Question: which of 12 crystals of space group Fmm2 has a band gap of 1.425 eV, within 0.200 eV? We calculate the band gap with r2SCAN in VASP, one candidate at a time. The mean atomic mass of every candidate is already known:

| candidate | mean atomic mass (u) |
|---|---|
| Al3Cu2Ag | 52.65 |
| Fe2Sn3Pb | 112.50 |
| Na4Mg2SeS3 | 31.57 |
| Ag3SBr | 87.11 |
| Al2In2As3P | 67.42 |
| Cu2HgGeTe2S2 | 89.95 |
| ZnIn2Te2Se2 | 101.17 |
| In3Au12Sb | 176.87 |
| Na4PC4N3 | 17.75 |
| LuYCl3F3 | 53.40 |
| HfSi3O8 | 32.56 |
| Zn2SnPbSb2As2 | 106.25 |

In earlier results for crystals of space group Fmm2, mean atomic mass and band gap mostly move in opposite directions: a higher mean atomic mass, a smaller band gap. That tells us where to look.

The first crystal calculated is Na4Mg2SeS3. Result: 3.214 eV. Above target. Next is Al2In2As3P, with a higher mean atomic mass of 67.42 u. Result: 1.406 eV. This is the crystal that was sought, with a value matching 1.425 eV.